Working out the biaxial strain in the (001) plane needed for a given mean nearest-neighbour distance in PdPt (P4/mmm)

We used SIESTA 5.4.2 with vdW-DF-C09 to work out which biaxial strain in the (001) plane gave PdPt (P4/mmm) a mean nearest-neighbour distance of 2.7375 Å, allowing 0.0020 Å either way. Only the settings -1.5, -1, -0.5 and 0 % are admissible for the calculations.

The first run, at -1 %, gave 2.7241 Å.
Since stretching a crystal usually moves its atoms apart, and our value was too low, we went to -0.5 % next. It came out at 2.7378 Å.
This result was close enough to the target of 2.7375 Å, and the search ended after two runs.
By interpolation between the runs, the setting for exactly 2.7375 Å was about -0.511 %.